The question is at which biaxial strain in the (100) plane the minimum direct gap of MgTiCu2O4 (C2/m) reaches 1.006 eV, within 0.006 eV. We answer it with PBE calculations in GPAW 26.7.0. The set of possible runs is limited to 0, +1, +2 and +3 %.

Our first setting is 0 %, and it gives 0.922 eV.
So the opening run was at the edge of the range, and it gave too low a value. There is no room to go further out, which means every remaining candidate is on one side. We take +2 % next and get 1.007 eV.
So the result falls within the tolerance, and the search is finished after two runs.
For exactly 1.006 eV, interpolation between the runs gives a setting of about +1.98 %.